Cu2AuI3 (P3m1): strain along [11-20] under uniaxial stress required for a given mean nearest-neighbour distance

This search determined the strain along [11-20] under uniaxial stress at which the mean nearest-neighbour distance of Cu2AuI3 (P3m1) equalled 2.6382 Å within 0.0005 Å, using PET-OMat-S in UPET. Calculations could be carried out only at -2.4, -1.2, 0, +1.2 and +2.4 %.

The search began at 0 %, where the calculation gave 2.6346 Å. +1.2 % was tried next and gave 2.6367 Å. It had been chosen because the value was too low and because stretching a crystal usually moves its atoms apart. A straight line through the last two runs reached the target at about +2.1 %. The nearest available setting, +2.4 %, gave 2.6379 Å. This met the tolerance, and the search stopped after three runs.